### Mean nearest-neighbour distance across crystals that contain copper

This entry looks for a mean nearest-neighbour distance of 2.440 Å, to within 0.040 Å, among 11 crystals that contain copper, calculating one candidate at a time with SevenNet-0 in SevenNet 0.13.0.

Known mean atomic mass for all candidates:

| candidate | structure | mean atomic mass (u) |
|---|---|---|
| Sc2AlCu3O6 | C2/m | 34 |
| Ni3Cu5 | P2/m | 62 |
| Cu3Ag3Sn2 | Pmm2 | 94 |
| ScCuS2 | I-42d | 43 |
| CuO | wurtzite | 40 |
| Cr2CuS4 | P2/m | 42 |
| CeCuSn | P6_3/mmc | 107 |
| TlCuF4 | R-3m | 57 |
| Sc2CuS4 | I4/mmm | 40 |
| Cu2Ge | antifluorite | 67 |
| Co2Cu2AgAuSn2 | Pmmm | 98 |

Among crystals that contain copper, a higher mean atomic mass has mostly gone with a larger mean nearest-neighbour distance in earlier results, so the choice is made with that in mind.

1. First candidate: CuO, with a mean nearest-neighbour distance of 1.939 Å.
2. Since this falls short, a candidate with a higher mean atomic mass is chosen: Cu2Ge (67 u), which returns 2.453 Å.

Close enough to 2.440 Å. This crystal is the one, found after two runs.